Here we search for the share of Se replaced by S that brings the band gap of MgSe (NiAs type) to 2.934 eV, to within 0.060 eV. Each trial is a calculation with HLE16 in VASP. The geometry of each crystal was taken from a previous relaxation, which used r2SCAN as its method. Only 0, 16.7, 66.7, 83.3 and 100 % are available as settings for the runs, and any answer must be chosen from among them.

A first run at 16.7 % gives us 3.095 eV.

This is too high, but from a single run we cannot yet tell which way to go, so we make a second run at 0 %. It gives 2.948 eV. That result is close enough to the target, 2.934 eV, and the search ends after two runs.